Which of the 9 crystals that contain tin has a band gap of 2.83 eV, give or take 0.10 eV? I checked one candidate at a time with RPBE calculations in VASP. The crystal structures were relaxed with PBE before these calculations. The mean atomic mass was already known for every candidate, as listed below.

| candidate | structure | mean atomic mass (u) |
|---|---|---|
| Ba2ZrSnO6 | Fm-3m | 58.06 |
| GeSn2C | R3m | 80.52 |
| HfSnO4 | Pmma | 60.20 |
| GeSnC2 | P3m1 | 53.84 |
| HfSnO4 | P-4m2 | 60.20 |
| SrSnO3 | cubic perovskite | 50.87 |
| Cu3Ag3Sn2 | P4mm | 93.96 |
| Ca2HfSnO6 | Amm2 | 47.34 |
| Ge3SnTe2SeS | Pm | 87.85 |

Among crystals that contain tin, a higher mean atomic mass has mostly gone with a smaller band gap in earlier results. That steered which candidate I picked next.

Starting with Cu3Ag3Sn2, I got a band gap of 0.00 eV. The value was below the target. Going to a lower mean atomic mass meant Ba2ZrSnO6, at 58.06 u, which gave 3.74 eV. Too high, so I picked HfSnO4 (Pmma), whose mean atomic mass of 60.20 u is higher. Its result was 2.87 eV. That puts it within the tolerance, so I stopped the search with this crystal.